### A target density among crystals that contain magnesium

The question: which of 9 crystals that contain magnesium has a density of 1.46 g/cm³, within 0.10 g/cm³? The density is calculated with PBE in VASP, for one candidate at a time. For each candidate we already have the mean atomic mass:

| candidate | mean atomic mass (u) |
|---|---|
| MgB2 (I4/mmm) | 15.3 |
| MgSi3N (Pm) | 24.5 |
| MgMoH4 (P4/mmm) | 20.7 |
| MgSe (Cmmm) | 51.6 |
| MgH2 (rutile) | 8.8 |
| KMgPd3 (P4/mmm) | 76.5 |
| MgH (NiAs type) | 12.7 |
| Mg2I (P4/mmm) | 58.5 |
| MgRuO (P4/mmm) | 47.1 |

Earlier work on crystals that contain magnesium helps here. In those crystals, the density mostly rises as the mean atomic mass rises. So we pick candidates accordingly. Our first choice is MgSi3N. The calculation gives 2.50 g/cm³. A lower mean atomic mass should bring the value down. So we try MgH2, at 8.8 u. The result is 1.43 g/cm³. The search ends here. This crystal is the one.